Among 14 crystals that contain calcium, I looked for one with a refractive index of 1.68, within 0.04. I calculated the refractive index with r2SCAN in the unnamed plane-wave code, one candidate at a time. For reference, this table shows the minimum direct gap of each candidate from earlier calculations.

```
candidate           structure  minimum direct gap (eV)
CaTiO3                    R3c                    3.314
CaSnF6                  Fm-3m                    6.669
CaPbO3                    R-3                    2.221
BaCaSn2O6                Amm2                    2.707
CaMg2Hg3O6               C2/m                    2.805
CaMgC4                   Cmmm                    2.979
SrCaO2                 P4/mmm                    3.859
CaF2                    P-62m                    7.859
RbCaF3       cubic perovskite                    7.563
CaTiO3       cubic perovskite                    2.794
CaC2                     C2/m                    3.105
CaCdSi2O6                C2/c                    4.560
CaCu2SiSeS3                Cm                    2.092
CaMg3Se4                   Cm                    3.194
```

I chose candidates using a trend from earlier results for crystals that contain calcium. Within this group, a larger minimum direct gap is mostly accompanied by a lower refractive index. For the first candidate, CaMg2Hg3O6, I obtained 2.12. Too high. I picked CaSnF6 next, with a larger minimum direct gap of 6.669 eV, and obtained 1.36. From a linear estimate through the last two results, the target lies near a minimum direct gap of 5.042 eV. The closest remaining candidate is CaCdSi2O6, at 4.560 eV. It gave 1.74. The search ended with no crystal found. From the rule I followed and the values collected so far, I expected the minimum direct gap of the wanted crystal to fall between 4.560 eV and 6.669 eV. No candidate left untried has a minimum direct gap in that interval. Of the crystals I did compute, CaCdSi2O6 came closest, with 1.74.